### Locating the biaxial strain in the (0001) plane that gives Zn2BeSeS2 (P3m1) a chosen density

The aim is to find the biaxial strain in the (0001) plane at which the density of Zn2BeSeS2 (P3m1) reaches 3.952 g/cm³, to within 0.010 g/cm³. Calculations with PET-OMat-S in UPET 0.3.1 are used for this. The available settings are limited to -1.5, 0, +1.5 and +3 %.

Starting at 0 % gives 4.045 g/cm³. The value so far is too high. Since stretching a crystal usually lowers its density, the next setting is +1.5 %, which gives 3.955 g/cm³. That is close enough to 3.952 g/cm³, and the search finishes here.